This experiment determines, with r2SCAN in the unnamed plane-wave code, the uniaxial strain along z at which Nb (bcc) has a shortest interatomic distance within 0.001 Å of 2.877 Å. Calculations can be carried out at the following settings only: 0, +0.5, +1, +1.5, +2, +2.5 and +3 %.

Starting at 0 %, the calculation yields 2.862 Å. The current result is too low. It is known that stretching a crystal usually moves its atoms apart, so the search moves to +1.5 %, where the value is 2.876 Å. The value is within the tolerance, which ends the search after two runs.